Finding the pressure at which Al6CuRu2 (C2/m) reaches a target lattice parameter a

We want a lattice parameter a of 8.923 Å for Al6CuRu2 (C2/m), within 0.008 Å. The setting to change is the pressure. All runs are PBE calculations in GPAW 26.7.0. We can only run the calculation at 0, 2.5, 5 and 10 GPa. No other settings are available.

We begin with 0 GPa and obtain 8.968 Å.
With the value too high, and knowing that pressure usually shortens the lattice parameters, we choose 5 GPa. This run gives 8.885 Å.
A linear estimate puts the target at about 2.7 GPa. We choose the nearest setting, 2.5 GPa. The run gives 8.925 Å.
This meets the target. The search is over after three runs.